# Finding the share of Sn replaced by Hf that gives SnC (wurtzite) a chosen density

For SnC (wurtzite), the question is at which share of Sn replaced by Hf the density reaches 10.115 g/cm³, within 0.200 g/cm³. Calculations with PBE in VASP answer it one run at a time. It helps to keep in mind that the calculations cover just 0, 16.7, 50, 83.3 and 100 %, and nothing beyond these settings.

The search opens at 100 %, with a result of 10.640 g/cm³. The first run already used a setting at one end of the available range, and its result came out too high. That leaves only settings on one side to try, so the next run uses 50 %. It gives 8.218 g/cm³. A straight line through the last two runs reaches the target at about 89 %. The nearest available setting is 83.3 %, which gives 9.995 g/cm³. That result lies within the tolerance, and the search ends here, after three runs.

A summary of all these runs, in the order in which they were made, is given in the table.

| share replaced (%) | density (g/cm³) |
|---|---|
| 100 | 10.640 |
| 50 | 8.218 |
| 83.3 | 9.995 |